**Finding the share of Ti replaced by Pb at which Ti2CN (Pmmn) reaches a target lattice parameter c**

To locate the share of Ti replaced by Pb at which Ti2CN (Pmmn) attains a lattice parameter c of 6.10 Å within 0.03 Å, we performed PET-OMAD-S calculations in UPET 0.3.1 at several settings. Only the settings 0, 6.25, 12.5 and 25 % are admissible in the runs, which means that the search proceeds over these values alone.

A first calculation at 25 % gives a value of 7.62 Å. The extreme setting used in the first run produced a value that was too high, which leaves only one side of the range open. The run with 6.25 % follows and gives 6.09 Å. The result therefore agrees with the target of 6.10 Å within the tolerance, and no further runs are needed.